This section searches 11 crystals of the CsCl type for one with a mean nearest-neighbour distance of 2.506 Å to within 0.040 Å, calculating the mean nearest-neighbour distance of each candidate in turn with SevenNet-0 in SevenNet 0.13.0. The following table gives the mean atomic mass, known beforehand, for every candidate.

```
candidate,mean atomic mass (u)
InPd,110.62
AlFe,41.41
MgPd,65.36
LaSm,144.63
RhRu,101.99
IrSi,110.15
AlNi,42.84
LuAu,185.97
AlCu,45.26
BaZn,101.36
TaRu,141.01
```

Trend for crystals of the CsCl type from earlier results: higher mean atomic mass, mostly larger mean nearest-neighbour distance. The search follows this trend.

1. First, AlCu is calculated, giving 2.586 Å.
2. Too high. Moving to a lower mean atomic mass, AlFe (41.41 u) is calculated next and gives 2.486 Å.

This meets the target within the tolerance, and the search among the crystals ends here.